For GeTe (R3m), the question is which biaxial strain in the (0001) plane brings the volume per atom to 26.9 Å³, within 0.1 Å³. Runs with SCAN in GPAW settle it. For this question the available settings are -0.8, 0, +0.8 and +1.6 %, and the answer must be drawn from among them.

At 0 %, the starting point, the result is 26.4 Å³.

It helps here to recall that stretching a crystal usually gives it more volume. The value obtained so far is too low, so the next run uses +0.8 %, on the side this indicates, and yields 26.6 Å³.

A linear estimate from the last two runs places the target near +2.00 %. We take the nearest available setting, +1.6 %, and obtain 26.9 Å³.

This lies within the tolerance of the target, so the search ends after three runs.